### Choosing among crystals of space group Cm to match a set effective electron mass

Using PBEsol in VASP, we look through 10 crystals of space group Cm one by one for an effective electron mass of 0.084 mₑ, within 0.010 mₑ.

Earlier calculations provide the minimum direct gap for every candidate, shown here.

| candidate | minimum direct gap (eV) |
|---|---|
| Cs6ZnSnS6 | 2.0 |
| Y2AlGaO6 | 3.8 |
| Al4BiSb3 | 0.7 |
| CsSrBr3 | 4.4 |
| Al2Ga2InN5 | 1.6 |
| B6P5N | 1.6 |
| Cd4TeSeS2 | 0.4 |
| MgZrAl4N6 | 3.5 |
| Al2GaIn5N8 | 0.5 |
| Cd4TeS3 | 0.4 |

Previous results for crystals of space group Cm point to a trend: a larger minimum direct gap mostly comes with a larger effective electron mass. The search follows this trend.

Starting with Al2Ga2InN5, the result is 0.197 mₑ. This is above the target, so we move to a crystal with a smaller minimum direct gap, namely Al4BiSb3 (0.7 eV), which gives 0.153 mₑ. The result is too high. Choosing a smaller minimum direct gap, we take Cd4TeSeS2, whose minimum direct gap is 0.4 eV, and get 0.070 mₑ. The linear estimate from the last two results is a minimum direct gap of about 0.5 eV. The closest remaining candidate is Al2GaIn5N8, at 0.5 eV, which gives 0.091 mₑ. That makes this the crystal we were after, and the search is complete.